## Working out the pressure needed for a given mean nearest-neighbour distance in GeSn5C4 (R3m)

What we set out to find was the pressure that brought the mean nearest-neighbour distance of GeSn5C4 (R3m) to 2.18 Å within 0.01 Å, using PBEsol calculations in VASP 6.6.1. Only the settings 0, 2.5, 5 and 10 GPa are admissible for the calculations.

We opened with a run at 0 GPa. It returned 2.23 Å.

Since pressure usually brings the atoms closer together, and our value was too high, we went to 2.5 GPa next. It came out at 2.22 Å.

The linear estimate from the last two runs put the target at about 12.5 GPa, so we went to 10 GPa, the nearest available setting. That gave 2.18 Å.

That fell inside the tolerance, and we were done after three runs.